Out of 8 crystals of space group R3, I looked for one with a Debye temperature of 539.2 K, within 10.0 K. Each candidate was calculated in turn using MACE-MPA-0 in MACE 0.3.16. The mean atomic mass was already available for all the candidates and is listed below.

| candidate | mean atomic mass (u) |
|---|---|
| LaSc2AlO6 | 35 |
| ZnCdGePbO6 | 55 |
| ZnCuGe2O6 | 37 |
| Cr3MoSi4 | 46 |
| MgHfAl2O6 | 35 |
| Be4InAu3 | 93 |
| LuScAlInO6 | 46 |
| TaWMoN3 | 84 |

For crystals of space group R3, earlier results suggest that a higher mean atomic mass usually goes with a lower Debye temperature. This trend helped to decide which candidate to try next. The first candidate is LuScAlInO6, and its Debye temperature comes out as 510.4 K. The result falls short of the target, so ZnCuGe2O6 was chosen for its lower mean atomic mass (37 u). It gives 538.9 K. This is within the tolerance, so this crystal is the one that was being looked for.